### Screening magnesium-doped crystals by substitution energy

We search among 11 magnesium-doped crystals for one with a substitution energy of 1.0 eV within 0.2 eV, computing one candidate after the other with r2SCAN+rVV10 in the unnamed code.

For each candidate, the table gives the distance to the site's neighbours known from earlier calculations.

| candidate | crystal structure | defect | mean distance to neighbours (Å) |
|---|---|---|---|
| ScAlGaInO6 | R3 | Mg-doped, cell of 40 atoms | 2.1116 |
| ZrAg5 | P4/mmm | Mg-doped, cell of 24 atoms | 2.9782 |
| Al4Ga2Sb5As | P3m1 | Mg-doped, cell of 48 atoms | 2.7307 |
| MnAl2FeRh4 | P4/mmm | Mg-doped, cell of 32 atoms | 2.6170 |
| Fe | bcc | Mg-doped, cell of 32 atoms | 2.5396 |
| InAg6Sn | Pmm2 | Mg-doped, cell of 32 atoms | 2.9793 |
| LiNiCu2 | P4/mmm | Mg-doped, cell of 32 atoms | 2.5482 |
| Ga2In6As7P | Pm | Mg-doped, cell of 32 atoms | 2.5745 |
| Bi4Sb2Te8S | C2/m | Mg-doped, cell of 30 atoms | 2.9105 |
| NiSi2 | fluorite | Mg-doped, cell of 48 atoms | 2.5199 |
| As2Te3 | C2/m | Mg-doped, cell of 30 atoms | 2.9198 |

We let earlier results guide the choice: for magnesium-doped crystals, the substitution energy is mostly lower where the distance to the site's neighbours is larger.

We start with Mg-doped MnAl2FeRh4, which gives 0.0 eV. The value lies below the target, so the next candidate has a smaller distance to the site's neighbours: Mg-doped NiSi2 at 2.5199 Å, giving 4.3 eV. A linear estimate from the last two results suggests a distance to the site's neighbours of roughly 2.5944 Å. The closest remaining candidate is Mg-doped Ga2In6As7P (2.5745 Å), which yields 0.2 eV. Fitting a straight line to the last two results places the target at a distance to the site's neighbours of about 2.5638 Å. Mg-doped LiNiCu2, at 2.5482 Å, is the closest of those left, and its result is -0.3 eV. This result for Mg-doped LiNiCu2 departs from the target despite its distance to the site's neighbours, so the rule of thumb has limits. The search goes on. We need a smaller distance to the site's neighbours and take Mg-doped Fe, with 2.5396 Å. It returns 1.0 eV. This meets the target 1.0 eV, so this crystal is the one we look for. The search ends after five runs.